**Search over biaxial strain in the (110) plane for a chosen static permittivity of LiCl (rock salt)**

For LiCl (rock salt), the biaxial strain in the (110) plane giving a static permittivity of 11.26, to within 0.50, was sought through a series of calculations with PBEsol in Quantum ESPRESSO. The available settings were limited to 0, +1.5, +3 and +4.5 %, and no runs were made at other values.

The first run, at +3 %, gave 15.31. With the result too high and no direction yet known, the next run was placed at +4.5 %. It gave 20.54.

From the last two runs, a linear estimate placed the target at roughly +1.8 %. The nearest setting available was +1.5 %, which gave 12.91. The last step had gone the right way but not far enough, so the next run was made further on, at 0 %. It gave 11.53. At 0 % the value of 11.53 met the target, and the search ended after four runs.